To find the biaxial strain in the (010) plane at which ZrTiPt2Si4 (Pm) has an in-plane stress of 1.087 GPa (within 0.200 GPa), I ran a series of PET-MAD-S 1.6 calculations in UPET. Please keep in mind that only -1.5, -0.75, +0.75 and +1.5 % can be computed. Intermediate settings are not accessible.

At -1.5 %, the calculation gives -2.545 GPa. At this point the result is too low. It is known that more stretching needs more tensile stress, so the search moves to -0.75 %. This gives -1.240 GPa. Drawing a straight line through the two most recent points puts the target near +0.59 %, so the next run is at +0.75 %, the closest setting available, and it yields 1.155 GPa. This agrees with 1.087 GPa within the tolerance, so no further runs are needed.